# Finding the biaxial strain in the (10-10) plane that gives CoAuAs2 (P-3m1) a chosen density

The aim is to find the biaxial strain in the (10-10) plane that brings the density of CoAuAs2 (P-3m1) to 9.59 g/cm³, to within 0.02 g/cm³. Each run is a calculation with PBE in GPAW. Calculations are available only at -1.5, 0, +1.5 and +3 %.

Starting at −1.5 %, the result is 9.89 g/cm³. The value found up to this point is too high. Stretching a crystal usually lowers its density, so the search moves to 0 %, where the result is 9.81 g/cm³. By a linear estimate from the last two runs, the target lies at about +4.1 %. The closest setting that can be used is +3 %, and it gives 9.58 g/cm³. The target is reached within the tolerance, and the search finishes here.